The question addressed is at which pressure the mean nearest-neighbour distance of MgGaAgPt (F-43m) comes to 2.716 Å, within 0.003 Å. It is answered with PBEsol calculations in GPAW 26.7.0. Calculations can be carried out at 0, 2, 4 and 8 GPa and at no other settings.

At 0 GPa, a value of 2.745 Å is obtained in the first run.

Because pressure usually brings the atoms closer together, and the value so far is too high, the search was moved to 4 GPa. A value of 2.718 Å was found. This is within the tolerance, and the search ends after two runs.